The question was at which strain along [001] under uniaxial stress the volume per atom of AlB2PN2 (Cm) would reach 11.894 Å³, within 0.008 Å³, and we answered it with LDA calculations in SIESTA 5.4.2. Only the settings -1.5, -1, -0.5 and 0 % are admissible for the calculations.

The first run, at −1 %, gave 11.836 Å³.

At this point the value was too low. We knew that stretching a crystal usually gives it more volume, so we moved to −0.5 %, which gave 11.889 Å³. That landed within the tolerance, which ended the search.